Task: find the biaxial strain in the (001) plane at which Mo (bcc) has a density of 10.184 g/cm³ (tolerance 0.020 g/cm³). Method: PBEsol, in GPAW. Restriction: the setting is limited to 0, +0.8, +1.6 and +2.4 %.

At 0 %, the first run gives 10.408 g/cm³.

Result so far: too high. Known relation: stretching a crystal usually lowers its density. Next setting accordingly: +1.6 %. Value: 10.186 g/cm³. The target is 10.184 g/cm³, and this result is within the tolerance. Total: two runs.